**Which share of S replaced by Te gives W2MoSe2S4 (single layer) the wanted lattice parameter b**

r2SCAN calculations in VASP 6.6.1 are used to find at which share of S replaced by Te the lattice parameter b of W2MoSe2S4 (single layer) equals 17.0024 Å, within 0.0700 Å. The accessible settings are limited to 0, 25, 50, 75 and 100 %, and no intermediate values can be run.

The search starts at 100 %, which gives 18.0622 Å. With the first run at the end of the available range and its result too high, all remaining candidates lie on one side. 75 % is tried next and gives 17.6739 Å. Next, a linear estimate through the last two runs gives about 32 %, so the run is made at 25 %, the nearest available. It gives 17.0145 Å. This is within the tolerance of the target, and the search ends.

Below, each run described above appears in the sequence in which it was performed.

| share replaced (%) | b (Å) |
|---|---|
| 100 | 18.0622 |
| 75 | 17.6739 |
| 25 | 17.0145 |